Which of 9 crystals of four elements has a formation energy of −0.9519 eV/atom, within 0.0400 eV/atom? The formation energy is calculated for one candidate at a time with PBE in GPAW. Each candidate is listed below together with its known mean atomic mass.

\begin{tabular}{lr}
\hline
candidate & mean atomic mass (u) \\
\hline
TiTaAl9Mo (Fmm2) & 47.30 \\
Zr2HfTiSe8 (P-4m2) & 86.71 \\
MnHgSeS (P3m1) & 91.64 \\
BaSrMg4P4 (P-3m1) & 44.61 \\
Zn2CdSnO4 (Amm2) & 53.23 \\
Sr2GaIn2Pb (P3m1) & 113.63 \\
Al2InSb2As (P3m1) & 81.20 \\
Mg2NbGeO6 (R3) & 31.01 \\
CrFeNiPt (P4mm) & 90.40 \\
\hline
\end{tabular}

For crystals of four elements, previous results indicate that the formation energy is mostly higher where the mean atomic mass is higher. The choice of candidates is guided accordingly.

The first candidate is TiTaAl9Mo, with a formation energy of −0.3502 eV/atom.

Being too high, the last result points to a lower mean atomic mass. Mg2NbGeO6, with 31.01 u, is calculated next and gives −2.2990 eV/atom.

From the last two results, a straight line indicates a mean atomic mass of roughly 42.27 u. BaSrMg4P4, whose mean atomic mass of 44.61 u is nearest among those left, gives −0.9788 eV/atom.

This candidate satisfies the target within the tolerance, which completes the search after three runs.